# Share of B replaced by Al as a means of adjusting the mean nearest-neighbour distance of BP (zinc blende)

We searched for the share of B replaced by Al at which the mean nearest-neighbour distance of BP (zinc blende) equals 2.182 Å to within 0.020 Å. All runs used AM05 as implemented in SIESTA 5.4.2. Only the settings 0, 25, 50, 75 and 100 % can be computed.

We started at 25 % and obtained 2.062 Å. The result fell short of the target. A second run at 50 % was needed to see which way to move, and it gave 2.122 Å. The last two runs define a straight line that meets the target at roughly 75 %. The nearest setting we could use was 75 %, and it gave 2.173 Å. This meets the tolerance. In total, the search required three runs.